Determining the share of Y replaced by Sc needed for a given density of YNiBi (half-Heusler)

In this example we ask at which share of Y replaced by Sc the density of YNiBi (half-Heusler) reaches 8.86 g/cm³, within 0.01 g/cm³. We answer the question with calculations using PBEsol in VASP 6.6.1. The available settings are limited to 0, 25, 50, 75 and 100 %, and the answer must be sought among these.

A first calculation is made at 25 %. The result is 9.01 g/cm³.
We are above the target, and from one result we cannot yet tell the direction. We therefore calculate at 75 % as well, with the result 8.90 g/cm³.
A linear estimate from the last two runs places the target near 93 %. The closest setting we can use is 100 %, and there the result is 8.86 g/cm³.
With this result the target is met within the tolerance. In total the search required three runs.